Here we search 15 films with (110) faces for one with an ionisation energy of 4.85 eV, with a tolerance of 0.09 eV. Each step is an HSE06 calculation in VASP for a single candidate. The geometry of each crystal comes from an earlier relaxation with PBE, a separate method. The following table collects the band gap of each candidate from earlier calculations.

```
candidate           crystal structure                     film  band gap (eV)
MgTe(110)                 zinc blende                   20.7 Å           3.19
Sr3Ca6BiSb2P3(110)                  –   9 Å, Sb at the surface           0.82
TiSnO4(110)                    I4_1md                    9.5 Å           3.86
ZnSe2(110)                       Pa-3                    9.0 Å           1.81
InAs(110)                 zinc blende                    6.6 Å           1.12
InN(110)                  zinc blende                    8.9 Å           1.10
Si7Te2S12(110)                      –  14 Å, Te at the surface           2.50
YSc2GaN4(110)                       –  10 Å, Ga at the surface           0.93
K6BrCl5(110)                     P2/m                    3.9 Å           4.88
CsI(110)                    CsCl type                   16.5 Å           4.28
AlP(110)                  zinc blende                    9.7 Å           1.72
In2BiAs(110)                        –  10 Å, As at the surface           0.41
BP(110)                   zinc blende                    9.6 Å           1.31
ScAuSn(110)              half-Heusler                    4.6 Å           0.76
ZnSnSb2(110)                    I-42d                    4.5 Å           1.05
```

Earlier results for films with (110) faces show that those with a larger band gap mostly have a higher ionisation energy. We can use this to guide our choice. First up is InAs(110), for which we obtain 5.30 eV. The result is above the target. Following the rule of thumb, we move to a smaller band gap and choose In2BiAs(110) (0.41 eV), which gives 4.86 eV. The search ends with In2BiAs(110), at 4.86 eV. That meets the target, and it needed two runs.